# Matching the band gap of Cs2SnCl6 (Fm-3m) to a target through the pressure

Using Quantum ESPRESSO 7.5 and PBEsol, we sought the pressure at which the band gap of Cs2SnCl6 (Fm-3m) comes to 2.26 eV, with a tolerance of 0.02 eV. We can run at 0, 1.5, 3, 4.5 and 6 GPa and at no other setting.

The run at 0 GPa comes first and gives 2.58 eV.
With the first run at an extreme setting and its value too high, the search can only continue to one side. 3 GPa gives 2.27 eV.
That matches 2.26 eV within tolerance, so the search stops here, after two runs.